Which strain along [110] under uniaxial stress gives CdS (zinc blende) the wanted minimum direct gap

The aim was to find the strain along [110] under uniaxial stress at which the minimum direct gap of CdS (zinc blende) reached 2.51 eV, within 0.01 eV. Calculations with mBJ in VASP were used. All structures were taken from prior relaxations with HSE06. Runs were possible only at 0, +1, +2 and +3 %.

The search started at 0 %, which gave 2.60 eV.

The search opened at an extreme setting. The value there exceeded the target, so the next run moved inward to +1 %, which yielded 2.57 eV.

A straight line through the two latest runs gave about +3.0 % for the target, so the next run was at +3 %, the closest available. It gave 2.51 eV.

The result fell inside the tolerance, so no further runs were made. The search took three runs.

All runs described above are listed below in the order in which they were made.

| strain (%) | minimum direct gap (eV) |
|---|---|
| 0 | 2.60 |
| 1 | 2.57 |
| 3 | 2.51 |